For SrRuO3 (cubic perovskite), the maximum atomic spin moment is to be brought to 0.857 μB, within 0.010 μB, by choosing the pressure. Calculations with PBE in FLEUR MaX-R8.1 at different settings settle the question. All structures had been relaxed with PBEsol before the properties were calculated with a different method. Calculations are available only at 0, 2.5, 5 and 7.5 GPa, so the answer has to be chosen from among these settings.

The search opens with a run at 2.5 GPa, which gives 0.931 μB.

The value is above the target, but one run alone does not show the direction, so we try 5 GPa next and obtain 0.858 μB. That is close enough to the target, and the search is complete after two runs.